The target is an elastic constant C44 of 116.9 GPa, within 4.0 GPa, among 9 crystals of space group P-3m1. Calculations with PET-OMAD-S in UPET were done for one candidate at a time.

The table below lists the formation energy of each candidate, taken from earlier calculations.

| candidate | formation energy (eV/atom) |
|---|---|
| Hf4Ti2CN5 | -1.67 |
| LiCu2AgTe2 | -0.16 |
| Ta3SiGe2 | -0.05 |
| YGa5N6 | -0.38 |
| SrMg2As2 | -0.96 |
| Zr2VN3 | -1.64 |
| KAu3Se2 | -0.34 |
| Sc3C2I | -0.79 |
| In6Sb5P | 0.01 |

Earlier results for crystals of space group P-3m1 show that those with a higher formation energy mostly have a lower elastic constant C44, and this was used to guide the choice of candidates.

The search started with SrMg2As2, giving an elastic constant C44 of 40.4 GPa. The value is below the target, so the next candidate has a lower formation energy. This is Hf4Ti2CN5 (-1.67 eV/atom), which gives 114.4 GPa. This lies close enough to the target of 116.9 GPa, so the search ended with this crystal after two runs.